Finding the strain along [001] under uniaxial stress that gives Ta2O5 (Cmmm) the density we want

Suppose we want the density of Ta2O5 (Cmmm) to be 7.145 g/cm³, give or take 0.010 g/cm³. What strain along [001] under uniaxial stress is needed? Calculations with RPBE, using SIESTA, will tell us. Only the following settings are available for the runs: -1.5, 0, +1.5 and +3 %.

Starting at +1.5 %, we obtain 7.240 g/cm³.

With the value currently too high, we can use the fact that stretching a crystal usually lowers its density. This points us to +3 %, which gives 7.146 g/cm³.

This is within the tolerance, so the search ends here.